What biaxial strain in the (110) plane puts the minimum optical phonon frequency of GaAs (zinc blende) at 251 cm⁻¹? Within 1 cm⁻¹ is good enough. We try settings one by one with PBE in GPAW. Runs are possible at -1.5, -0.75, +0.75 and +1.5 %. That's the full list.

We start at -0.75 %. That gives 259 cm⁻¹. That's too high. One run doesn't tell us which way to go. So we try -1.5 % next. It gives 261 cm⁻¹.

The straight line through the last two results reaches the target near +2.25 %. So next is +1.5 %, the closest we have. That gives 246 cm⁻¹. Draw a straight line through the last two runs. It hits the target at about +0.50 %. The nearest setting we can use is +0.75 %. There we get 251 cm⁻¹. That is close enough to 251 cm⁻¹. The search is done after four runs.